## Selecting from crystals of three elements by minimum direct gap

Which of 10 crystals of three elements has a minimum direct gap of 2.426 eV, to within 0.060 eV? We calculate the minimum direct gap with revPBE in GPAW 26.7.0, one candidate at a time. Before these calculations, the structures were relaxed using rev-vdW-DF2, which is not the method used for the values here.

For each candidate the mean atomic mass is known in advance, as shown in the following table.

```
candidate  structure  mean atomic mass (u)
Pb8Se7S         Pmmm                 140.2
Li2ICl          Amm2                  44.1
GeSnO2        Cmc2_1                  55.8
ZnSn3O4         P4mm                  60.7
MgGeO2        Cmc2_1                  32.2
Sc2Ge2S5       P-3m1                  43.9
WMoTe4         P-3m1                 131.7
WMoSe4         P-6m2                  99.3
Tl2ICl          Amm2                 142.8
WMoTe4         P-6m2                 131.7
```

Among crystals of three elements, a higher mean atomic mass has mostly gone together with a smaller minimum direct gap in earlier results, and we use this to choose.

1. For the first candidate, WMoTe4 (P-6m2), the calculation gives 0.912 eV.
2. Too low. The next candidate, ZnSn3O4, has a lower mean atomic mass (60.7 u) and gives 1.694 eV.
3. That is too low, so next we take a crystal with a lower mean atomic mass: MgGeO2, whose mean atomic mass is 32.2 u. It gives 2.422 eV.

This is the crystal we were looking for, and the search ends here.